At what biaxial strain in the (001) plane does the Fermi velocity of Nb (bcc) come to 5.879 ×10⁵ m/s, give or take 0.001 ×10⁵ m/s? This search answers the question with r2SCAN calculations run in the unnamed plane-wave code. Runs are available at -3, -1.5, 0, +1.5 and +3 % and at no other settings.

Starting at 0 %, we get a result of 5.859 ×10⁵ m/s. This is too low. With a single run we cannot tell which direction to move, so a second run is made at +3 %. It gives 5.600 ×10⁵ m/s.

The result went in the wrong direction, so we turn around to -3 %, which gives 5.881 ×10⁵ m/s. The target is bracketed by the runs at -3 % and 0 %. A run at -1.5 %, in between, gives 5.878 ×10⁵ m/s. This is within the tolerance, so the search is complete.